Selecting one of the crystals of three elements by its Debye temperature

Among 11 crystals of three elements, I looked for one with a Debye temperature of 890 K within 20 K, calculating the Debye temperature with RPBE in VASP for one candidate at a time.

Earlier calculations provide the volume per atom for each of the candidates. These values are collected in the table below.

```
candidate  structure  volume per atom (Å³)
Al4AsP3        P-43m                21.897
WPN             P3m1                12.628
Al3As2P        I-4m2                23.065
ScAlN2        P4/mmm                10.401
NaLaO2      I4_1/amd                17.162
Ga3AlAs4       P-43m                24.365
ScAl3N4        Pm-3m                 9.552
Zn2TeSe         P3m1                27.689
Sc2TeO2       I4/mmm                17.029
Al2RhIr       P4/mmm                13.835
Ga3BAs4        P-43m                21.556
```

Earlier results for crystals of three elements show that those with a larger volume per atom mostly have a lower Debye temperature. I used this trend to guide the choice of candidates.

My first calculation was for Sc2TeO2, giving 359 K.

That is too low. Moving to a smaller volume per atom, I calculated ScAl3N4, whose volume per atom is 9.552 Å³, and found 1028 K.

Drawing a straight line through the two most recent points, I expect the target at a volume per atom of roughly 11.094 Å³. I therefore calculated ScAlN2, whose volume per atom of 10.401 Å³ is the closest left, and obtained 947 K.

The value exceeds the target. I therefore chose a candidate with a larger volume per atom, namely WPN (12.628 Å³), and obtained 532 K.

After four runs, the search ends without a match. The results so far, together with the rule that guided the search, place the wanted crystal at a volume per atom between 10.401 Å³ and 12.628 Å³, yet none of the untried candidates falls in that interval. The closest value I obtained was 947 K, for ScAlN2.